### Target electronic permittivity of SiO2 (rutile) and the biaxial strain in the (100) plane that yields it

For SiO2 (rutile), we vary the biaxial strain in the (100) plane until the electronic permittivity matches 3.522 within 0.005. All runs use PBEsol in VASP 6.6.1. The available settings are limited to -2, -1, 0, +1 and +2 %.

A first run at 0 % gives a value of 3.466. The result lies below the target, so we probe −2 % to see which way the value moves. This run gives 3.428. A linear estimate from the last two runs places the target near +2.9 %. We run the closest available setting, +2 %, and obtain 3.525. The search therefore ends after three runs, since the result falls within the tolerance.